Below, 10 crystals of space group Imm2 are examined one at a time until one has a mean nearest-neighbour distance within 0.020 Å of 2.200 Å. Each mean nearest-neighbour distance is calculated with PBEsol in VASP.

The mean atomic mass of each candidate is already known and is listed below.

```
candidate,mean atomic mass (u)
Ga3Sb2P,80.6
AlIn2Sb3,103.7
Mg2Co3O5,30.5
Si2GeSnC2,45.3
CoNiPdSi6,43.6
CoCuAg,76.8
AlGa4In2N7,45.3
ZrHfTiN3,59.9
Al5Sb4P,65.3
Hf3Ti2Nb2C7,64.4
```

The choice is guided by what earlier results show for crystals of space group Imm2: where the mean atomic mass is higher, the mean nearest-neighbour distance is mostly larger as well.

1. First we calculate Al5Sb4P, which gives 2.552 Å.
2. The value is too high, which points to a lower mean atomic mass. The next choice, Mg2Co3O5 at 30.5 u, yields 1.929 Å.
3. The value lies below the target. The next candidate, Si2GeSnC2, has a higher mean atomic mass of 45.3 u and yields 2.044 Å.
4. From a linear estimate based on the last two results, the target should lie at a mean atomic mass of roughly 65.4 u. We take Hf3Ti2Nb2C7, whose mean atomic mass of 64.4 u is nearest, and get 2.213 Å.

This crystal meets the target of 2.200 Å, and the search stops after four runs.